# Finding the isotropic strain that gives CdS (wurtzite) the shortest interatomic distance we want

We want to find the isotropic strain at which CdS (wurtzite) has a shortest interatomic distance of 2.628 Å, give or take 0.004 Å. To get there, we run PBE in the unnamed code. We can only run it at 0, +0.6, +1.2, +1.8, +2.4 and +3 %, so those are the settings to pick from.

First try: 0 %, which gives 2.565 Å.

So far the result is too low. The physics helps here: stretching the lattice lengthens the bonds. Following that, we pick +1.8 %, which comes out at 2.611 Å.

If you draw a straight line through the last two points, it reaches the target near +2.47 %. So we go to +2.4 %, the closest available, and get 2.627 Å.

That lands inside the tolerance around the target of 2.628 Å, so we stop.